Finding a target mean nearest-neighbour distance among crystals of space group Cm that contain sulfur

Among 16 crystals of space group Cm that contain sulfur, I searched for one with a mean nearest-neighbour distance within 0.02 Å of 2.64 Å, calculating the candidates one at a time with r2SCAN in VASP.

For all candidates, the mean atomic mass was known beforehand. It is listed here.

```
candidate	mean atomic mass (u)
SnPb5Se3S3	124
HgPb3Se2S2	131
Sn4Se5S3	80
Zn4Be2Cd3Hg3S12	67
Hg4Te2SeS	146
Zn4TeSe2S	72
Al2Se2S	49
NaLiY2S4	42
Cu2SnS3	57
TiSn3Se4S4	71
Mg6Te4SeS	64
Cd7Te3Se3S	103
MgCd4HgSeS5	76
Cd4TeSe2S	96
Mg3Zn2Se2S3	46
Cu6SeS5	52
```

I relied on a trend seen in earlier results for crystals of space group Cm that contain sulfur: where the mean atomic mass is higher, the mean nearest-neighbour distance is mostly larger as well.

I started with Zn4TeSe2S, which gives 2.42 Å.

That is too low, so I turned next to a crystal with a higher mean atomic mass: Cd7Te3Se3S, whose mean atomic mass is 103 u. It gives 2.77 Å.

A straight line through the last two results puts the target at a mean atomic mass of about 91 u. Of the remaining candidates, Cd4TeSe2S comes closest (96 u), and it gives 2.63 Å.

This is the crystal sought, with a value that matches 2.64 Å within the tolerance.